The aim is to establish the pressure for which the band gap of HfS2 (CdI2 type) lies within 0.03 eV of 0.75 eV. To this end, runs at several settings were made with rVV10 in the unnamed code. It should be understood that results can be obtained solely at 0, 2, 4 and 8 GPa.

Starting at 0 GPa, one obtains 0.98 eV.

A value that is too high at the extreme setting used first confines the search to one side. Accordingly, the next run is made at 2 GPa and gives 0.76 eV. At 2 GPa the result, 0.76 eV, is within the required tolerance. The search is complete after two runs.